For GaP (zinc blende), the biaxial strain in the (001) plane is changed until the volume per atom is 21.57 Å³, within 0.04 Å³. All runs are done with RPBE+D3 in GPAW 26.7.0. Only the values -1.2, 0, +1.2 and +2.4 % can be sampled in the calculations.

The search begins at 0 %, which gives 21.05 Å³. The value so far is too low. We know that stretching a crystal usually gives it more volume. The next run therefore used +2.4 %. It gave 21.57 Å³. This value is close enough to the target. The search is complete after two runs.